### Screening crystals that contain copper for a given shear modulus

Using SevenNet with SevenNet-0, we calculate the shear modulus of 13 crystals that contain copper one at a time until one comes within 0.9 GPa of 28.2 GPa.

The volume per atom of every candidate is already known from earlier calculations. The table below collects these values.

| candidate | volume per atom (Å³) |
|---|---|
| CoCu (P2/m) | 11.38 |
| Mg4CuS5 (I4/mmm) | 17.22 |
| Cu2AgAu (Pmm2) | 15.25 |
| In5Ni4Cu (P4/m) | 15.85 |
| GaInCu2O4 (P-3m1) | 12.79 |
| Al8Cu3Rh (C2) | 15.05 |
| Li2CuHgSb2 (P3m1) | 21.23 |
| In2CuAg4Pd (Pmm2) | 17.72 |
| Mn3Zn4Cu (Im-3m) | 13.68 |
| CdCuW2O8 (P2) | 12.58 |
| NiCu2Sn (Amm2) | 13.81 |
| Mg2ZnCuO4 (P-6m2) | 11.44 |
| Zn2CuGeO4 (R3m) | 12.50 |

Earlier results for crystals that contain copper show that those with a larger volume per atom mostly have a lower shear modulus, which helps guide the choice here.

1. The search opens with CoCu, and its shear modulus is 47.2 GPa.
2. Too high, so a larger volume per atom is called for. The next choice is In5Ni4Cu, at 15.85 Å³, and it yields 13.2 GPa.
3. A linear estimate through the two most recent results gives a volume per atom of about 13.88 Å³. Of the candidates still available, NiCu2Sn lies nearest at 13.81 Å³, and its result is 27.8 GPa.

That makes it the crystal the search was after, and it ends after three runs.